Choosing a crystal with a set minimum optical phonon frequency from a group of crystals that contain indium

The question was which of 12 crystals that contain indium would reach a minimum optical phonon frequency of 52.9 cm⁻¹, to within 4.0 cm⁻¹. To answer it, the minimum optical phonon frequency was calculated for one candidate after another with PBEsol, using Quantum ESPRESSO 7.5. The table below lists the volume per atom of each candidate, taken from earlier calculations.

```
candidate,structure,volume per atom (Å³)
Sc2GaInO6,P-3m1,12.1
Sc2InN3,Immm,11.6
In3As2P,Imm2,27.2
In2BSb2P,I-4m2,25.5
In2CS,R3m,20.5
LiInS2,R-3m,18.3
AlIn2Sb2P,I-4m2,29.5
CsInS2,R-3m,26.1
ScInNi2,Heusler,14.7
InAlSb2,P-4m2,31.6
MgAlInO4,R3m,11.2
GaInAg2O4,P2/m,13.2
```

Since earlier results for crystals that contain indium mostly paired a larger volume per atom with a lower minimum optical phonon frequency, this was used to decide which candidate to try. The first calculation was for InAlSb2, and the result was 47.7 cm⁻¹. To bring the value up, a candidate with a smaller volume per atom was needed. The choice was AlIn2Sb2P, at 29.5 Å³, and its result was 47.6 cm⁻¹. The result for AlIn2Sb2P moved away from the target, against the rule of thumb, which showed that the volume per atom was not all that mattered. The search continued. Because the result was too low, the search turned to a smaller volume per atom. In3As2P, with a volume per atom of 27.2 Å³, gave 51.5 cm⁻¹. The result was within the tolerance, so this crystal was the one looked for.